Calculations with r2SCAN in VASP search 12 silicon-doped crystals that contain nitrogen for a substitution energy of 1.848 eV, within 0.300 eV, one candidate at a time.

For each candidate, earlier calculations already provide the change in volume per atom. The following table summarises these values.

| candidate | crystal structure | defect | change in volume (%) |
|---|---|---|---|
| Al3Ga2In3N8 | P3m1 | Si-doped, cell of 48 atoms | −0.461 |
| YScInN3 | I4mm | Si-doped, cell of 30 atoms | 6.366 |
| AlIn2N3 | P3m1 | Si-doped, cell of 24 atoms | 0.020 |
| Al2InN3 | P3m1 | Si-doped, cell of 36 atoms | −0.441 |
| GaAl3N4 | Cm | Si-doped, cell of 32 atoms | −0.224 |
| Ga5InN6 | P3m1 | Si-doped, cell of 36 atoms | −0.392 |
| Y2Sc3N5 | Immm | Si-doped, cell of 30 atoms | 4.396 |
| Al5GaN6 | P31m | Si-doped, cell of 36 atoms | 4.911 |
| InN | wurtzite | Si-doped, cell of 36 atoms | 3.456 |
| SrMg2N2 | P4mm | Si-doped, cell of 40 atoms | 3.642 |
| In4PN3 | P-43m | Si-doped, cell of 32 atoms | 0.686 |
| HfPN3 | Amm2 | Si-doped, cell of 30 atoms | 0.986 |

The search draws on a trend among silicon-doped crystals that contain nitrogen: in earlier results, those with a larger change in volume per atom mostly show a higher substitution energy.

1. The first candidate is Si-doped YScInN3, and its substitution energy is 4.433 eV.
2. Since the value is too high, the search moves to Si-doped Y2Sc3N5, whose change in volume per atom is smaller at 4.396 %. Its result is 6.876 eV.
3. Contrary to the rule of thumb, Si-doped Y2Sc3N5 takes the result further from the target. The change in volume per atom evidently does not decide everything, and we continue. Since the value is too high, the search moves to Si-doped GaAl3N4, whose change in volume per atom is smaller at −0.224 %. Its result is 1.502 eV.
4. A straight line through the last two results puts the target at a change in volume per atom of about 0.073 %. Of the candidates left, Si-doped AlIn2N3 comes nearest with 0.020 %, and it gives 1.825 eV.

With this result, the search has found the crystal it looks for.